This section describes how I searched for the share of Sb replaced by Bi at which the volume per atom of Ge2Sb2Te5 (Cm) equals 33.233 Å³ within 0.080 Å³, with calculations at the PBE level in VASP. Only 0, 25, 50, 75 and 100 % can be used as settings.

Starting at 0 %, I obtain 32.512 Å³.

The value from the first run, taken at an end of the range, was too low. The settings left to try all lie on the same side of it. Of these, 25 % is next, with a result of 32.885 Å³.

Drawing a straight line through the two most recent results puts the target at roughly 48 %. The nearest setting I can use is 50 %. It gives 33.242 Å³.

The value is within the tolerance, so the search was complete after three runs.